Using PBE+D3(BJ) in VASP, we search for the pressure that gives HfSn3SeS7 (P3m1) a volume per atom of 20.029 Å³, within 0.100 Å³. Calculations were possible only at 0, 1.5, 3, 4.5 and 6 GPa.

Our first run is at 0 GPa, and it comes out at 22.671 Å³. The value so far is too high. Since pressure lowers the volume per atom, the next setting should lie on the side that corrects this, so we try 1.5 GPa, which gives 21.730 Å³. A linear estimate from the last two runs puts the target near 4.2 GPa, so we run at 4.5 GPa, the closest setting available, and get 20.534 Å³. Going by a straight line through the last two runs, the target lies at about 5.8 GPa. So the next run is at 6 GPa, the nearest possible setting, which gives 20.090 Å³. The result is within the tolerance, so the search is complete after four runs in total.